The question is which pressure gives BaLa2TiO6 (R32) a volume per atom of 17.2 Å³, to within 0.1 Å³, and it is answered by PBE calculations in the unnamed code. Calculations are available only at 0, 2, 4 and 8 GPa, so the answer has to be chosen from among these settings.

A first calculation at 0 GPa yields 18.2 Å³.

As the value we have is too high, we use the fact that pressure lowers the volume per atom to decide where to go next. This points to 4 GPa, for which the calculation gives 17.2 Å³. That is close enough to the target, and the search is complete after two runs.